Among 10 crystals that contain molybdenum, I look for one with a maximum zone-centre phonon frequency without LO shift of 222 cm⁻¹, allowing 20 cm⁻¹ either way. Each candidate is calculated separately with PET-OMAD-S in UPET 0.3.1.

The table below gives the mean atomic mass of each candidate, which is known in advance.

| candidate | structure | mean atomic mass (u) |
|---|---|---|
| MoPbO3 | cubic perovskite | 70.23 |
| HfMoAs4 | Cm | 95.69 |
| NbWMo2 | Cmmm | 117.16 |
| MoSe2O9 | Cmmm | 33.16 |
| PtMo | Pmma | 145.52 |
| TiNbMo2 | P2/m | 83.17 |
| Zr2MoC2N | P3m1 | 52.74 |
| WMoO4 | Cmmm | 57.30 |
| HfMo3N4 | P-3m1 | 65.30 |
| LiTa2Mo | Heusler | 116.20 |

I choose the next candidate using a trend from earlier results: in crystals that contain molybdenum, a higher mean atomic mass mostly comes with a lower maximum zone-centre phonon frequency without LO shift. My first calculation is for HfMoAs4, and it gives 279 cm⁻¹. Since the value is too high, I choose a crystal with a higher mean atomic mass, namely LiTa2Mo at 116.20 u. Its result is 468 cm⁻¹. The rule of thumb fails for LiTa2Mo: its result lies further from the target. So the mean atomic mass is only part of the picture, and I keep searching. Since the value is too high, I choose a crystal with a higher mean atomic mass, namely PtMo at 145.52 u. Its result is 221 cm⁻¹. PtMo meets the target with 221 cm⁻¹, after three runs.